Among 12 crystals that contain lead, the aim was to find one with a formation energy of -1.020 eV/atom within 0.080 eV/atom. The formation energy was calculated for one candidate at a time with r2SCAN in the unnamed plane-wave code. Values of the mean nearest-neighbour distance from earlier calculations are given for all candidates in the table that follows.

\begin{tabular}{lr}
\hline
candidate & mean nearest-neighbour distance (Å) \\
\hline
CdPbS2 (I4/mcm) & 2.729 \\
BaSrZrPbO6 (Pmm2) & 2.249 \\
NiPtRh2Pb8 (P422) & 2.897 \\
SnPb4Te2S3 (I4mm) & 2.947 \\
HgPbF3 (R3c) & 2.407 \\
SnPb6Se7 (R-3m) & 3.073 \\
HfSnPb2O6 (C2/m) & 2.177 \\
PbSe (CsCl type) & 3.260 \\
Ca6PbBiN2 (Fm-3m) & 2.648 \\
AuPb4 (Ccce) & 2.966 \\
ZrRuPb2O6 (Fm-3m) & 2.160 \\
NbGaPb2O6 (Amm2) & 2.030 \\
\hline
\end{tabular}

Candidates were selected using the trend found earlier for crystals that contain lead: a larger mean nearest-neighbour distance mostly came with a higher formation energy.

Starting with CdPbS2, we obtained -0.603 eV/atom.

The result was too high, so a crystal with a smaller mean nearest-neighbour distance was chosen next: HgPbF3, with a mean nearest-neighbour distance of 2.407 Å. It gave -1.807 eV/atom.

Fitting a straight line to the last two points gave a mean nearest-neighbour distance of roughly 2.617 Å for the target. The candidate nearest to this, Ca6PbBiN2 (2.648 Å), gave -1.064 eV/atom.

With this result, the crystal that was looked for had been found.